I look for the biaxial strain in the (001) plane that gives ZrO2 (I4_1/amd) a volume per atom of 14.560 Å³, within 0.020 Å³. Method: PBEsol, run in VASP 6.6.1. I can only run the calculation at -1.5, 0, +1.5 and +3 %.

The first run, at 0 %, gives 14.221 Å³.

Current result: too low. Because stretching a crystal usually gives it more volume, the next setting is +1.5 %. It gives 14.378 Å³.

From a straight line through the last two runs: about +3.2 %. Next run at +3 %, the closest I can use. Result: 14.554 Å³.

That meets the target of 14.560 Å³, and I end the search.

For reference, I list the runs above in chronological order.

| strain (%) | volume per atom (Å³) |
|---|---|
| 0 | 14.221 |
| 1.5 | 14.378 |
| 3 | 14.554 |